The task is to find which of 9 point defects in crystals that contain oxygen has a maximum gap near the Fermi level of 0.487 eV, within 0.060 eV. The maximum gap near the Fermi level is calculated for one candidate at a time with PBE+D3(BJ) in Quantum ESPRESSO.

Values of the distance to the site's neighbours, known from earlier calculations, are available for every candidate:

```
candidate   crystal structure                      defect  mean distance to neighbours (Å)
ZnSn7O8                  Pmm2                     6.25% N                             2.20
Sr4Sb2O                I4/mmm                      25% Bi                             2.61
HgO                      Pnma  Cl-doped, cell of 32 atoms                             2.46
SeO2                   Pmc2_1   N-doped, cell of 24 atoms                             1.74
ZnSn3O4                  I4mm                    8.33% Sb                             2.13
Sb2O5                    Cmcm   F-doped, cell of 42 atoms                             2.32
CdH2O2                  P-3m1  Bi-doped, cell of 45 atoms                             2.39
Mg3Zn2CdO6               P3m1                     16.7% N                             2.14
SnO                    Pmn2_1                    6.25% Bi                             2.20
```

Among point defects in crystals that contain oxygen, a larger distance to the site's neighbours mostly goes with a smaller maximum gap near the Fermi level, according to earlier results. This guides the choice of candidates.

First calculated is ZnSn7O8 with 6.25% N. Its maximum gap near the Fermi level comes out as 0.372 eV. The result is too low, so the next candidate has a smaller distance to the site's neighbours: Mg3Zn2CdO6 with 16.7% N, with 2.14 Å. It gives 0.528 eV. That is within the tolerance, which ends the search with this crystal.